Adjusting the biaxial strain in the (0001) plane to set the density of Co3NiGe4 (R3)

We sought the biaxial strain in the (0001) plane at which the density of Co3NiGe4 (R3) reaches 9.238 g/cm³, within 0.020 g/cm³, using PBEsol calculations in VASP. Runs can be carried out only at -1.6, -0.8, 0, +0.8 and +1.6 %, with no intermediate settings.

At 0 %, the initial run returns 9.056 g/cm³.

So far the value is too low. It is known that stretching a crystal usually lowers its density, and the search therefore continues with -1.6 %, for which we obtain 9.227 g/cm³. This value is within the tolerance, so the search ends after two runs.